Selection of a crystal by minimum direct gap from crystals of space group R3m

This search looked for a minimum direct gap of 1.093 eV, within 0.080 eV, among 9 crystals of space group R3m. The minimum direct gap was computed candidate by candidate with LDA in SIESTA. All structures were taken from prior relaxations with PBEsol.

The mean atomic mass of each candidate was already known and is listed below.

\begin{tabular}{lr}
\hline
candidate & mean atomic mass (u) \\
\hline
AlGa3AsP3 & 50.5 \\
Zn2TeS & 72.6 \\
Al3GaAs3P & 50.8 \\
Al4GaN5 & 24.8 \\
AlInTeC & 70.4 \\
Al3Ga4N7 & 32.7 \\
Ga2O3 & 37.5 \\
Zn8TeSe7 & 75.2 \\
Mg4Cd3Se3S4 & 57.1 \\
\hline
\end{tabular}

Earlier results for crystals of space group R3m showed that those with a higher mean atomic mass mostly had a smaller minimum direct gap. This trend guided the choice of candidates.

Candidate 1, Ga2O3, gave a minimum direct gap of 1.897 eV.

Above target, so the search moved to a higher mean atomic mass: AlGa3AsP3 (50.5 u) gave 1.382 eV.

From the last two points, a straight line gave about 57.8 u for the mean atomic mass at the target. Mg4Cd3Se3S4, with 57.1 u, was nearest among those left and gave 1.256 eV.

The last two results, joined by a straight line, pointed to a mean atomic mass of about 65.6 u. Among the remaining crystals, AlInTeC was closest at 70.4 u, giving 0.672 eV.

Search outcome: no match after four runs. Expected mean atomic mass of the wanted crystal, from the data and the search rule: 57.1 u to 70.4 u. Untried candidates in that range: none. Closest result: Mg4Cd3Se3S4, 1.256 eV.